### Which strain along [0001] under uniaxial stress gives In6WO12 (R-3) the density we want

Take In6WO12 (R-3). Which strain along [0001] under uniaxial stress gives it a density of 7.267 g/cm³, to within 0.005 g/cm³? We'll find out by running TPSS in VASP 6.6.1. We can't pick any setting we like. We can run at 0, +1.2, +2.4 and +3.6 %, and only there.

The first run is at +1.2 %, and it gives 7.330 g/cm³. So far the value is too high. We know that stretching a crystal usually lowers its density. So the next setting is +3.6 %. It gives 7.266 g/cm³. That is within the tolerance. We stop here.